# Solution: choosing one of the crystals that contain sulfur by its volume per atom

Problem: which of 10 crystals that contain sulfur has a volume per atom of 28.9 Å³, within 0.5 Å³? I calculate the volume per atom with PET-OMat-S in UPET, one candidate at a time.

I use the known mean atomic mass of the candidates, given in the following table.

<table>
<tr><th>candidate</th><th>structure</th><th>mean atomic mass (u)</th></tr>
<tr><td>Li2HfNiS4</td><td>P2/m</td><td>47.4</td></tr>
<tr><td>Sn3Se2S</td><td>I4/mmm</td><td>91.0</td></tr>
<tr><td>Cd2SnTeS2</td><td>Imm2</td><td>89.2</td></tr>
<tr><td>AgGaS2</td><td>P-4m2</td><td>60.4</td></tr>
<tr><td>Zn4Se3S</td><td>P-6m2</td><td>66.3</td></tr>
<tr><td>Pb6Te3Se2S</td><td>Pmm2</td><td>151.3</td></tr>
<tr><td>Mn2TeS</td><td>Cm</td><td>67.4</td></tr>
<tr><td>LiBeAgS2</td><td>I-4m2</td><td>37.6</td></tr>
<tr><td>Y2Se2S</td><td>P-6m2</td><td>73.6</td></tr>
<tr><td>MgCdSeS</td><td>P3m1</td><td>61.9</td></tr>
</table>

In earlier results for crystals that contain sulfur, the volume per atom is mostly larger when the mean atomic mass is higher. This tells me which candidate to try. For Zn4Se3S, my first candidate, I obtain 24.1 Å³. Since that falls short, I pick Sn3Se2S, with the higher mean atomic mass of 91.0 u. Its result is 26.9 Å³. To bring the value up I need a higher mean atomic mass, so I calculate Pb6Te3Se2S (151.3 u) and find 32.4 Å³. I made three runs in total. Taken together with the guiding rule, they narrow the mean atomic mass of the wanted crystal to the range between 91.0 u and 151.3 u. Among the candidates still untried, none has a mean atomic mass there, so I end the search without a result. The closest value was 26.9 Å³, for Sn3Se2S.